Screening of crystals of four elements for a target value of volume per atom

For 14 crystals of four elements, the task is to find one whose volume per atom equals 22.599 Å³ within 0.500 Å³, by calculating the volume per atom of single candidates in GPAW 26.7.0 with r2SCAN+D3(BJ). The candidates and their previously known mean atomic masses are as follows.

```
candidate    structure  mean atomic mass (u)
GaInSbP           P3m1                  84.3
GaBi5Te5Se4       P3m1                 137.9
CsPbICl2        P4/mmm                 107.6
AlIn2Sb2As        P3m1                  95.8
SrGaSiH           P3m1                  46.6
Bi5SbTe5Se4       P3m1                 141.4
Nb3ReSe4S4        P3m1                  75.8
TaNb2ReS8         P2/m                  67.5
Si3GeC2O4           C2                  24.5
Zr2TiVS8         P-3m1                  44.8
W3MoTe4S4           Pm                 107.2
ReMoP2I2        Pmc2_1                  99.7
Ga2In2SeS3          Cm                  68.0
ReMo3Te4S4          Pm                  92.7
```

Earlier results for crystals of four elements show that those with a higher mean atomic mass mostly have a larger volume per atom. This is used to guide the choice of candidates.

ReMo3Te4S4 was calculated first and yielded 21.200 Å³. Being below the target, the result points to a higher mean atomic mass. For ReMoP2I2 (mean atomic mass 99.7 u), the calculation gave 22.557 Å³. The target of 22.599 Å³ is thereby met within the tolerance, and this crystal is identified as the one sought.